### Solution: choosing the pressure that gives C (P6_3/mmc) its wanted lattice parameter a

For C (P6_3/mmc), find the pressure at which the lattice parameter a comes to 2.4881 Å within 0.0006 Å. Each run is a calculation with GFN1-xTB in tblite. The setting must be one of 0, 2, 4, 6 and 8 GPa, as no other runs are possible.

Starting at 0 GPa, the result is 2.4978 Å. The value so far is too high. Since pressure usually shortens the lattice parameters, the next setting is 4 GPa, which gives 2.4915 Å. Drawing a straight line through the last two results puts the target at about 6.2 GPa, so 6 GPa is run next and gives 2.4884 Å. Result: 6 GPa, where the value is 2.4884 Å. It took three runs to get there.

All runs described above are listed below in the order in which they were made.

| pressure (GPa) | a (Å) |
|---|---|
| 0 | 2.4978 |
| 4 | 2.4915 |
| 6 | 2.4884 |